**Which shear strain between [001] and [110] gives Mg2Si (antifluorite) the minimum direct gap we want?**

For Mg2Si (antifluorite), which shear strain between [001] and [110] gives a minimum direct gap of 2.287 eV, within 0.020 eV? I find out by running r2SCAN calculations in VASP 6.6.1. I can only run the calculations at 0, +1.5, +3 and +4.5 %, so the answer must be picked from these settings.

The first calculation is at +1.5 %. It gives 2.424 eV. I am above the target and do not yet know in which direction to go. At +3 % I get 2.299 eV. This meets the target of 2.287 eV within the tolerance, and the search stops.